Which of the crystals that contain thallium has the wanted minimum direct gap

Among 11 crystals that contain thallium, find one with a minimum direct gap of 3.5 eV to within 0.1 eV. Each candidate needs its own PBEsol calculation in GPAW. The mean atomic mass is already known for every candidate. It is listed below.

| candidate | mean atomic mass (u) |
|---|---|
| Na3TlF6 (Fm-3m) | 38.7 |
| TlBiTeSe (R3m) | 155.0 |
| Tl3SeO4F (I4/mcm) | 86.1 |
| Zr2InTlO6 (Amm2) | 59.8 |
| TlSbI4 (Cmmm) | 139.0 |
| Tl2SnPbI6 (P4/mmm) | 149.6 |
| VTlGeC (R3m) | 85.0 |
| CaScTlN2 (R3m) | 63.5 |
| KTlCl2 (P-3m1) | 78.6 |
| InTlB2O6 (R-3) | 43.7 |
| Zr2AlTlO6 (Amm2) | 51.0 |

We use a rule from earlier results for crystals that contain thallium. A higher mean atomic mass usually comes with a smaller minimum direct gap. This guides the choice. Start with InTlB2O6. The calculated minimum direct gap is 2.3 eV. The result is below the target. We move to Na3TlF6, with a lower mean atomic mass of 38.7 u. Its result is 3.5 eV. This is the crystal we were looking for.